For Ga2BiAs (P-4m2), we look for the pressure that brings the change in volume per atom to −2.2 %, allowing a deviation of 0.2 %, and we do so by running optB86b-vdW calculations in VASP 6.6.1. Here the choice is limited: a run can be performed at 0.5, 1, 1.5 and 2 GPa, and at no other setting.

The search opens with a run at 0.5 GPa, which gives −0.9 %.

A value that is too high at an end of the range tells us which way to go, since settings exist on one side only. The next step is 1.5 GPa, and this run gives −2.5 %.

Because the target sits between the results at 0.5 GPa and 1.5 GPa, we next try 1 GPa, between those settings, and find −1.7 %.

The target of −2.2 % falls between the results for 1 GPa and 1.5 GPa, two adjacent settings, and neither is close enough to count. We therefore report the closer one, 1.5 GPa, with −2.5 %, and note that a linear estimate puts the target at about 1.31 GPa.